**LiZnP (half-Heusler): the biaxial strain in the (111) plane required for a specified mean nearest-neighbour distance**

The question addressed here was at which biaxial strain in the (111) plane the mean nearest-neighbour distance of LiZnP (half-Heusler) would equal 2.4230 Å to within 0.0030 Å. It was answered with PBEsol+D3 calculations in SIESTA. The grid of settings comprised -3, -2, -1 and 0 % only.

The first run, at 0 %, gave 2.4418 Å. Because stretching a crystal usually moves its atoms apart, and the result up to that point was too high, −1 % was chosen next. It gave 2.4246 Å. This lay close enough to the target of 2.4230 Å, and the search stopped after two runs.